The question here is at which biaxial strain in its plane the band gap of WS2 (single layer) comes to 1.666 eV, to within 0.030 eV. Calculations with r2SCAN in GPAW 26.7.0 are used to find it. Keep in mind that runs are possible at -0.8, 0, +0.8 and +1.6 % and at no other settings.

We begin at 0 %, which gives 1.887 eV. The value is above the target. With only one run we cannot yet tell the direction, so we try +1.6 % next, which gives 1.472 eV. By a linear estimate through the last two runs, the target lies near +0.85 %. The run at +0.8 %, the nearest available setting, gives 1.674 eV. With this, the target of 1.666 eV is met within the tolerance, and we stop.